Using AM05 in ABINIT 10.8.3, runs at several settings of biaxial strain in the (0001) plane are made until the mean nearest-neighbour distance of SiSn (wurtzite) lies within 0.001 Å of 2.614 Å. Results can be obtained for 0, +0.75, +1.5 and +2.25 %, and for no other settings.

The first run, at 0 %, gives 2.595 Å. Next step: +0.75 %, chosen because the value is too low and stretching a crystal usually moves its atoms apart. This run gives 2.608 Å. Since the last step helped but fell short, +1.5 % comes next. It gives 2.614 Å. This is within the tolerance, so the search ends here.